Can one of 12 crystals of space group P4/mmm that contain oxygen reach a density of 6.27 g/cm³? A match within 0.10 g/cm³ counts. We test candidates one after another with PW91, run in SIESTA 5.4.2.

One property is known from the start: the mean atomic mass. The table lists it for every candidate.

```
candidate	mean atomic mass (u)
SrCaZr2O6	41
SrTi2PbO6	49
SrZr2PbO6	57
MgZrAl2O6	27
Sr2NbRuO6	47
BaHfAl2O6	47
Sr2TaAlO6	48
Sr2HfTiO6	50
Sr2ZrTiO6	41
BaAl2PbO6	49
Ba2ScTaO6	60
SrHf2PbO6	75
```

Among crystals of space group P4/mmm that contain oxygen, a higher mean atomic mass mostly goes with a higher density, according to earlier results. The search uses this to pick the next candidate. SrHf2PbO6 comes first. It gives 8.69 g/cm³. Too high. Sr2HfTiO6 has a lower mean atomic mass, namely 50 u, so it comes next. It gives 6.23 g/cm³. That matches the target of 6.27 g/cm³. The search ends here, after two runs.